# Adjusting the biaxial strain in the (0001) plane to set the mean nearest-neighbour distance of Al2PN (R3m)

Using revPBE in SIESTA, we look for the biaxial strain in the (0001) plane at which the mean nearest-neighbour distance of Al2PN (R3m) equals 2.047 Å to within 0.001 Å. We can run the calculation at -1.5, -0.75, 0, +0.75 and +1.5 %, and at no other setting.

The first run, at 0 %, gives 2.053 Å. The result so far is too high, and stretching a crystal usually moves its atoms apart. On that basis the search continues with -0.75 %, which returns 2.047 Å. This is within the tolerance, so the search ends here.